I want the density of SrTe (rock salt) to come to 4.96 g/cm³, within 0.02 g/cm³, and I search for the share of Te replaced by Se that achieves this with PET-OMAD-S calculations in UPET 0.3.1. For this exercise, runs are possible at 0, 25, 50, 75 and 100 % only.

My first run, at 50 %, gives 4.79 g/cm³. Since the result is too low and one run shows no direction, I add a run at 100 %. It gives 4.65 g/cm³.

That step moved away from the target, so I switch to the other side, at 25 %. It gives 4.89 g/cm³. According to a linear estimate from the last two runs, about 3 % should hit the target. The nearest available choice is 0 %. It yields 4.96 g/cm³. This meets the target of 4.96 g/cm³ within the tolerance, and the search stops.